Using SevenNet-0 in SevenNet, the formation energy is calculated candidate by candidate until one of the 17 crystals of four elements comes within 0.10 eV/atom of -1.39 eV/atom. The mean atomic mass is already known for every candidate and is listed below.

| candidate | mean atomic mass (u) |
|---|---|
| NaLiI6O16 (P-4) | 43.64 |
| NaZn2TlF6 (Pmm2) | 47.21 |
| Na2ScTe2F (Cmmm) | 60.86 |
| Hf2Ti3C2N3 (Cm) | 56.66 |
| YSc2AlO6 (R-3) | 30.18 |
| ScInSi2O7 (C2/c) | 29.81 |
| Ga2In2SbP3 (Pm) | 72.97 |
| Zr2SiGeO8 (I-4m2) | 34.26 |
| TaVPC (P-6m2) | 68.72 |
| YScAlN3 (P3m1) | 33.81 |
| KBa4Sb3O (I4/mcm) | 107.74 |
| HfTi2PbO6 (P4/mmm) | 57.74 |
| Zr2HfTi3N6 (P3m1) | 49.05 |
| BaCdSbF (P4/nmm) | 97.62 |
| ZrTaVN3 (P-6) | 60.86 |
| RbFeNiAs2 (I-4m2) | 69.97 |
| InAgPCl (P-6m2) | 72.28 |

Within crystals of four elements, earlier results point to a higher formation energy for those with a higher mean atomic mass, in most cases. This serves as a guide in the search.

First in line is Zr2SiGeO8, with a formation energy of -2.81 eV/atom. With the result too low, TaVPC follows, having a higher mean atomic mass of 68.72 u. It gives 0.02 eV/atom. Drawing a straight line through the last two points, the target lies near a mean atomic mass of 51.55 u. The closest candidate left is Zr2HfTi3N6, at 49.05 u, with a result of -1.73 eV/atom. By a linear estimate from the last two results, the target corresponds to a mean atomic mass of about 52.87 u. Among those left, Hf2Ti3C2N3 is nearest with 56.66 u. It gives -1.48 eV/atom. This is the crystal that was looked for, so the search ends here.